Selection among films with (010) faces that contain oxygen by ionisation energy

Target: ionisation energy = 6.1 eV ± 0.1 eV. Candidates: 10 films with (010) faces that contain oxygen. Method: LDA in VASP 6.6.1, one candidate per run.

The table lists the mean nearest-neighbour distance of each candidate as obtained in earlier calculations.

| candidate | crystal structure | film | mean nearest-neighbour distance (Å) |
|---|---|---|---|
| ZrO2(010) | P2_1/c | 7.8 Å | 2.0091 |
| MgZnO2(010) | Cm | 4.9 Å | 1.8827 |
| SnSiO4(010) | Cmmm | 6.4 Å | 1.8369 |
| Li3Zn2SbO6(010) | C2/m | 13.4 Å | 1.9993 |
| LaYO3(010) | P2_1/m | 5.6 Å | 2.1844 |
| Si2N2O(010) | Cmc2_1 | 11.0 Å | 1.6467 |
| Ta2O5(010) | Cmmm | 12.9 Å | 1.9204 |
| Mg4CdO5(010) | Immm | 4.3 Å | 2.1029 |
| Nb2O5(010) | Pmmn | 19.3 Å | 1.8666 |
| ZrHfO4(010) | Pmmn | 5.3 Å | 2.0701 |

In earlier results for films with (010) faces that contain oxygen, the ionisation energy mostly falls as the mean nearest-neighbour distance rises: a larger mean nearest-neighbour distance goes with a lower ionisation energy. The candidates are chosen accordingly.

Calculation begins with Ta2O5(010), which gives 5.9 eV. The value is below the target, which calls for a smaller mean nearest-neighbour distance. MgZnO2(010), at 1.8827 Å, gives 5.9 eV. Too low. Next: Nb2O5(010), with a smaller mean nearest-neighbour distance (1.8666 Å). Result: 6.0 eV. Nb2O5(010) meets the target with 6.0 eV.